For Co2Ni2PdPt (P3m1), the strain along [0001] under uniaxial stress giving a uniaxial stress of -3.409 GPa, to within 0.500 GPa, was sought through a series of calculations with SevenNet-0 in SevenNet. The runs were restricted to the following settings: -1.6, -0.8, +0.8 and +1.6 %.

The search began at +0.8 %, where the calculation gave 2.401 GPa.

It was known that more stretching needs more tensile stress. As the value was too high, -1.6 % was chosen next, and it gave -4.767 GPa.

A linear estimate from the last two runs gave about -1.15 %, and the calculation was therefore made at -0.8 %, the nearest setting, yielding -2.409 GPa.

No setting met the tolerance. The target of -3.409 GPa fell between the results for the neighbouring settings -1.6 % and -0.8 %, yet both missed it. -0.8 % came closest, at -2.409 GPa. Linear interpolation between the two placed the target at about -1.14 %.